We sought the biaxial strain in the (001) plane at which the minimum direct gap of Rb2KInF6 (Fm-3m) reaches 7.617 eV within 0.010 eV, using HSE06@PBE calculations in GPAW. Structural relaxation had been carried out beforehand using r2SCAN. Calculations are available only at the following settings: 0, +1.2, +2.4 and +3.6 %.

An initial calculation at 0 % yields 7.786 eV. The first run used the extreme setting and returned a value that was too high. This left settings on a single side of it, of which +2.4 % was tried next. The result was 7.620 eV. With the target of 7.617 eV reproduced within the tolerance, the search is complete.